Here we search for the pressure that brings the lattice parameter a of Ag2Au3Pt4Sn3 (P-3m1) to 4.5408 Å within 0.0030 Å, using PBEsol in VASP. The available settings are 0, 3, 6 and 9 GPa, and no others can be used for a run.

We start at 0 GPa and obtain 4.5857 Å. At this point the value is too high. Recall that pressure usually shortens the lattice parameters. Following this, we move to 6 GPa, which gives 4.5426 Å. With this, we are within the tolerance of the target, and no further runs are needed.